Screening crystals of space group P-3m1 by transverse speed of sound

The question here is which of 12 crystals of space group P-3m1 has a transverse speed of sound of 1.70 km/s, within 0.07 km/s. We calculate the transverse speed of sound one candidate at a time, with PET-OMAD-S in UPET 0.3.1. To guide the choice, here is the known mean atomic mass of each candidate.

```
candidate,mean atomic mass (u)
Bi2SO2,96.4
Ir3Si2,126.6
SnPb2S3,104.9
Sn3Te2S,107.2
GaIn2S3,65.9
ReW2O9,58.2
BaGa2Au3,144.6
Al3Pt2,94.2
MgCu2N2,35.9
SnPb2Te2S,136.7
SrAl2Si2,39.6
Y3InAg2,99.5
```

The search draws on a trend seen in earlier results for crystals of space group P-3m1: a higher mean atomic mass mostly comes with a lower transverse speed of sound. For Bi2SO2, the first candidate, we get 2.15 km/s. Too high, so we pick a candidate with a higher mean atomic mass. Ir3Si2 has 126.6 u and gives 2.53 km/s. The rule of thumb did not hold for Ir3Si2, whose result moved away from the target. So mean atomic mass alone does not decide it. We need to come down, so we try BaGa2Au3, whose mean atomic mass of 144.6 u is higher. The calculation gives 1.38 km/s. From the last two results, a linear estimate gives a mean atomic mass of about 139.6 u. SnPb2Te2S, at 136.7 u, is the closest remaining candidate, and the calculation gives 1.72 km/s. This is the crystal we were looking for, and the search ends here.